Among 13 cadmium-doped crystals, a crystal with a substitution energy of 3.503 eV, within 0.100 eV, is sought. Candidates are calculated one after the other with r2SCAN in VASP 6.6.1. Below, the candidates are listed together with their change in volume per atom, known from earlier calculations.

```
candidate   crystal structure                      defect  change in volume (%)
Li2WSnO6                   R3  Cd-doped, cell of 40 atoms                 3.296
SrMg2Sb2                P-3m1  Cd-doped, cell of 30 atoms                 0.053
ZnGeO3                    R-3  Cd-doped, cell of 40 atoms                 2.060
TlS                    I4/mcm  Cd-doped, cell of 32 atoms                −2.663
KNa4Cl5                  R-3m  Cd-doped, cell of 30 atoms                 1.927
YAlO3                    Imma  Cd-doped, cell of 40 atoms                 0.082
GaInTe2                  R-3m  Cd-doped, cell of 28 atoms                −0.611
GaIn2P3                  P3m1  Cd-doped, cell of 24 atoms                −0.318
Li2Mg2BiAs              P-4m2  Cd-doped, cell of 24 atoms                 0.579
Ga5In3N8                 P3m1  Cd-doped, cell of 48 atoms                 1.510
Na3InO2                  Pmmm  Cd-doped, cell of 24 atoms                 0.401
Ca2Cu6P5               I4/mmm  Cd-doped, cell of 26 atoms                 0.208
AlIn4Sb4As                R3m  Cd-doped, cell of 30 atoms                −0.530
```

Among cadmium-doped crystals, a larger change in volume per atom has mostly been found together with a higher substitution energy in earlier results. The choice of the next candidate is guided by this.

A first calculation was made for Cd-doped Ga5In3N8, giving 3.296 eV.

Since the result was too low, Cd-doped KNa4Cl5 was chosen next for its larger change in volume per atom of 1.927 %. A value of 3.480 eV was obtained.

This is the crystal that was looked for, and no further candidates are examined. In total, two runs were required.